### Tuning the mean nearest-neighbour distance of GeSb2S4 (R-3m) by biaxial strain in the (0001) plane

At which biaxial strain in the (0001) plane does GeSb2S4 (R-3m) have a mean nearest-neighbour distance of 2.5173 Å? Tolerance 0.0010 Å. Runs use r2SCAN+rVV10 in the unnamed code. We can compute at -1, -0.5, 0, +0.5 and +1 % and at no other settings.

Initial setting 0 %. Got 2.5219 Å. So far the value is too high. We know that stretching a crystal usually moves its atoms apart. That points to −1 %, which gives 2.5121 Å. A line through the last two points hits the target near −0.47 %. Closest option is −0.5 %. Got 2.5170 Å. This is within the tolerance of the target. The search ends.